Using PBE in VASP 6.6.1, we search for the biaxial strain in the (001) plane at which the density of HfVN2 (Pmmm) equals 10.44 g/cm³, give or take 0.02 g/cm³. Since calculations could be done at -2.25, -1.5, -0.75 and 0 % only, the question must be answered among these values.

A first calculation at 0 % yields 10.05 g/cm³. Because stretching a crystal usually lowers its density and the current value is too low, the search moves to -1.5 %. The result there is 10.30 g/cm³.

A linear estimate based on the last two results gives about -2.34 %. The closest setting available is -2.25 %, and there the result is 10.44 g/cm³. This lies within the tolerance, so 10.44 g/cm³ counts as reached after three runs in total.

The runs described above are listed below in the order in which they were carried out.

| strain (%) | density (g/cm³) |
|---|---|
| 0 | 10.05 |
| -1.5 | 10.30 |
| -2.25 | 10.44 |